Target: a band gap of 2.5 eV (within 0.1 eV) for MgZn2HgS4 (P3m1). The thickness of a film with (11-20) faces is varied and each setting is calculated with PBEsol in SIESTA 5.4.2. The entries for this crystal cover 3.9, 5.9, 7.8 and 9.8 Å and no other settings.

The first run, at 7.8 Å, gives 2.3 eV. The value is below the target. With one point the direction is unknown, so the next run is at 9.8 Å, giving 2.0 eV. The change moved away from the target. A run on the other side, at 5.9 Å, gives 2.5 eV. This is within the tolerance of the target, and the search ends after three runs.